Which pressure gives SrTi2PbO6 (P4/mmm) a mean nearest-neighbour distance of 2.113 Å, to within 0.003 Å? revTPSS runs in VASP settle this. Runs are possible only at the following settings: 0, 5, 10 and 20 GPa.

First run: 0 GPa, giving 2.131 Å.
5 GPa is chosen next, because the value is too high and pressure usually brings the atoms closer together. It gives 2.113 Å.
That is within the tolerance. The search stops here, after two runs.